Using VASP with PBE, candidates from 11 crystals of space group Imm2 are calculated one by one until one has a volume per atom of 20.5 Å³ within 0.9 Å³. Known values of mean atomic mass for the candidates are as follows.

```
candidate    mean atomic mass (u)
Cd2PbSe2S                     104
Zn6CdO7                        44
Cd2HgSe2S                     103
TiTa2IrO8                      61
Cr23B2C4                       44
Al2GaIn2Sb5                    96
AlWN2                          60
Ge2Sn5C3                       77
Sr2IrS2O2                      66
Al2Ga3AsP4                     46
ZrTiCrN3                       39
```

Guiding the choice is a trend from earlier results for crystals of space group Imm2: those with a higher mean atomic mass mostly have a larger volume per atom.

A first calculation, for Zn6CdO7, returns 13.0 Å³.

Below target, so the search moves to a higher mean atomic mass: Sr2IrS2O2 at 66 u gives 18.8 Å³.

Drawing a straight line through the last two points suggests a mean atomic mass of roughly 72 u, so Ge2Sn5C3 (77 u) is next. It gives 20.9 Å³.

That matches the target of 20.5 Å³, so this is the crystal the search was looking for. Total: three runs.